The aim is to find, among 11 crystals of space group Cc, one with a band gap of 1.746 eV (tolerance 0.090 eV). Each candidate is calculated in turn with PBE in Quantum ESPRESSO 7.5.

The formation energy of each candidate is known from earlier calculations and listed below.

| candidate | formation energy (eV/atom) |
|---|---|
| Al4As3P | -0.521 |
| ZrSi2N4 | -1.071 |
| YScAlN3 | -1.514 |
| GaIn2Sb3 | -0.117 |
| GaIn2P3 | -0.280 |
| GaIn2N3 | -0.061 |
| GaCuAsCl | -0.295 |
| AlIn3As4 | -0.288 |
| GaIn2As3 | -0.267 |
| In3SbP2 | -0.170 |
| Ge2SiN4 | -0.302 |

Earlier results for crystals of space group Cc show that those with a higher formation energy mostly have a smaller band gap, which guides the choice. The first candidate is GaIn2Sb3, with a band gap of 0.000 eV. Below the target, hence ZrSi2N4 next, whose formation energy of -1.071 eV/atom is lower. Result: 1.793 eV. The target, 1.746 eV, is met within tolerance, so the search ends with this crystal after two runs.